For W2MoO9 (Cmmm), what biaxial strain in the (001) plane gives a mean nearest-neighbour distance of 1.9198 Å within 0.0020 Å? Calculations with PET-OMat-S, done in UPET 0.3.1, will tell us. The calculations can only be run at the following settings: 0, +1.5, +3 and +4.5 %.

To start, we try +4.5 %, which gives 1.9534 Å. The result so far is too high. Since stretching a crystal usually moves its atoms apart, the next setting should lie on the side that corrects this, so we ran +3 %, which gave 1.9420 Å. From a linear estimate based on the last two runs, about +0.1 % should reach the target. The closest setting available is 0 %, giving 1.9197 Å. That is close enough to the target of 1.9198 Å, and no further runs were needed. In total the search took three runs.